Our target is a strain normal to the plane of 1.09 % for TiHgB2O6 (R-3), within 0.20 %. We vary the biaxial strain in the (0001) plane and calculate each setting with PBEsol in VASP. We restrict the search to -1.5, -0.75, +0.75 and +1.5 %, since the setup allows runs at these settings only.

Our first run uses −1.5 % and returns 2.21 %. The last run leaves the value too high. It is known that a crystal that is stretched in a plane usually gets thinner across it. Accordingly, the next run takes +0.75 %, giving −1.01 %. A straight line through the last two runs reaches the target at about −0.72 %. The nearest available setting is −0.75 %, and it gives 1.07 %. This lies within the tolerance, and the search closes after three runs.

We list the runs from this report in the table below, keeping the order in which they were made.

```
strain (%)  normal strain (%)
−1.5                     2.21
0.75                    −1.01
−0.75                    1.07
```